The aim here is to find the biaxial strain in the (001) plane at which Hf2VN3 (P2/m) has a density of 11.41 g/cm³, within 0.03 g/cm³, using MACE-MPA-0 calculations in MACE. The workflow supports runs at the following settings only: -2.4, -1.2, 0, +1.2 and +2.4 %.

The first run, at +1.2 %, gives 11.25 g/cm³.

Because stretching a crystal usually lowers its density and the current value is too low, the workflow selects 0 % as the next setting. It returns 11.40 g/cm³. The result is close enough to 11.41 g/cm³, and the search stops here after two runs.